# Matching a required minimum direct gap among crystals that contain tin

The search is for a crystal among 9 crystals that contain tin whose minimum direct gap is 0.580 eV, within 0.100 eV. Candidates are calculated one at a time with r2SCAN in the unnamed plane-wave code. The volume per atom of every candidate is known from previous calculations and is collected in the following table.

| candidate | structure | volume per atom (Å³) |
|---|---|---|
| ThNiSn | half-Heusler | 23.538 |
| TiSnO3 | cubic perovskite | 12.005 |
| Hf2SiSnO8 | Immm | 11.194 |
| Ba3TiSn2O9 | P-3m1 | 13.636 |
| WSn2 | P6_422 | 19.431 |
| Mg2Sn | antifluorite | 25.757 |
| Sr4SnPbO8 | C2/m | 15.510 |
| Si2Sn | I4_1/amd | 24.627 |
| TiSnO4 | P2_12_12_1 | 11.727 |

Previous results for crystals that contain tin show volume per atom and minimum direct gap mostly moving in opposite directions, those with a larger volume per atom having a smaller minimum direct gap. This guides the selection.

The first candidate is Sr4SnPbO8, whose minimum direct gap comes out as 2.699 eV. The value exceeds the target, so the search moves to a larger volume per atom, taking Si2Sn (24.627 Å³). Its result is 0.239 eV. A straight line through the last two results suggests a volume per atom near 23.363 Å³. ThNiSn, at 23.538 Å³, is the nearest remaining candidate and yields 0.532 eV. The result agrees with 0.580 eV within the tolerance, which identifies this crystal as the one sought.